Sought is the thickness of a film with (110) faces at which CdTe (zinc blende) has a band gap of 2.77 eV, within 0.04 eV. Calculations with PBE0@PBE in GPAW are used. The calculations were based on structures previously relaxed with PBE. Runs are restricted to 4.7, 7, 9.4 and 11.7 Å, and no other settings can be used.

The first run, at 7 Å, gives 2.85 eV.

This is too high, and the direction is not yet known, so a second run is made at 9.4 Å. It gives 2.74 eV.

The target of 2.77 eV is thus met within the tolerance, and the search is concluded after two runs.